The aim here is to find the biaxial strain in the (110) plane at which HfPtGe (half-Heusler) has a longitudinal speed of sound of 4.473 km/s, to within 0.010 km/s. The runs were done with PBEsol in Quantum ESPRESSO 7.5. Bear in mind that we can only look at -1, 0, +1 and +2 %, since those are the settings for which runs can be done here.

The search begins at 0 %, which gives 4.406 km/s. Too low so far, and one point is not enough to choose a direction. The second run, at +1 %, gives 4.338 km/s. From the last two runs, a linear estimate places the target at about −1.0 %. At −1 %, the closest available setting, the result is 4.471 km/s. That is close enough to the target of 4.473 km/s, and the search ends.